## Determination of the pressure at which NaLiB2O4 (I-4) attains a target lattice parameter c

We searched for the pressure that brought the lattice parameter c of NaLiB2O4 (I-4) to 19.0063 Å, within 0.0200 Å, using PET-MAD-S 1.6 calculations performed with UPET 0.3.1. The grid of settings comprised 0, 1.5, 3, 4.5 and 6 GPa only.

The search began at 6 GPa, where the value was 18.8282 Å. The run so far had given a value that was too low. The next setting, 3 GPa, was taken on the side indicated because pressure usually shortens the lattice parameters. It yielded 19.0017 Å. The value was within the tolerance, and the search was complete after two runs.